Question: at which pressure does the basal-plane lattice thermal conductivity at 300 K of B2SbP (P-4m2) come to 283.7 W/(m K), within 4.0 W/(m K)? I answer it with PET-OMat-S calculations in UPET 0.3.1. The available settings are 0, 2, 4, 6 and 8 GPa, and nothing in between.

The first run, at 6 GPa, gives 260.9 W/(m K). The result is too low. With only one point I do not know which way to move, so I run 4 GPa: 240.4 W/(m K). A linear estimate gives about 8.2 GPa. I take 8 GPa, the nearest setting, and get 282.2 W/(m K). That is within the tolerance, so I stop here.